The question was at which pressure the lattice parameter c of BaZrAl2O6 (P4/mmm) came to 7.3016 Å, within 0.0100 Å. This was answered by LAK calculations in VASP 6.6.1. The runs were limited to 0, 5, 10 and 20 GPa. No other settings were possible.

Started at 0 GPa. Result: 7.5207 Å.

Since the value was too high and pressure usually shortens the lattice parameters, the setting was moved to 5 GPa. That run gave 7.4559 Å.

A straight line through the last two runs reached the target at about 16.9 GPa. The nearest available setting was 20 GPa, which gave 7.3018 Å.

This result was close enough to the target of 7.3016 Å, within the tolerance, and the search was finished.